### Target density of LiGaS2 (I-42d): scan over share of S replaced by Se

The question was at which share of S replaced by Se the density of LiGaS2 (I-42d) would come to 3.629 g/cm³, with a tolerance of 0.060 g/cm³. Calculations with WC in GPAW were used to answer it. Runs could be carried out only at 0, 25, 50, 75 and 100 %.

The search began with a run at 100 % and a result of 4.177 g/cm³. The first result, obtained at the end of the available range, was too high. Only one direction was left to search, and 50 % was tried next. It gave 3.608 g/cm³. With this result inside the tolerance, the search was complete after two runs.